## A wanted density and where to find it among crystals that contain silicon

Among 16 crystals that contain silicon, we look for one whose density equals 3.1 g/cm³ to within 0.3 g/cm³. The density is calculated with optB88-vdW in CP2K, one candidate after another.

For each candidate the mean atomic mass is already known, as the following table shows.

| candidate | structure | mean atomic mass (u) |
|---|---|---|
| Si2SnO6 | C2 | 30.1 |
| ZrTaSi2Ge2 | C2 | 78.9 |
| Si4Ge4SnC | Cm | 53.4 |
| TiNbSi2Ge2 | C2 | 57.0 |
| Si7Sn | P-43m | 39.4 |
| WSiC2 | P3m1 | 59.0 |
| ZrNb2IrSi4 | Pm | 72.7 |
| Si3Sn2C5 | R3m | 38.2 |
| AuSi | NiAs type | 112.5 |
| Hf2SiGe | C2/m | 114.4 |
| SiC | Pmma | 20.0 |
| Ta3Nb2Si2C3 | Imm2 | 82.1 |
| HfW3Si5 | Cm | 96.7 |
| YNbCu2Si4 | P4mm | 52.7 |
| TaSiC2 | P-4m2 | 58.3 |
| TiSi | Cmmm | 38.0 |

Our choice is guided by earlier results for crystals that contain silicon, in which a higher mean atomic mass mostly went along with a higher density.

The search opens with AuSi, whose calculated density is 10.0 g/cm³. This is too high, so a crystal with a lower mean atomic mass is chosen next: Si3Sn2C5, with a mean atomic mass of 38.2 u. It gives 4.6 g/cm³. Since the result is too high, SiC comes next. Its mean atomic mass of 20.0 u is lower. The calculation gives 3.1 g/cm³. This crystal thus meets the target of 3.1 g/cm³ within the tolerance, and the search is complete after three runs.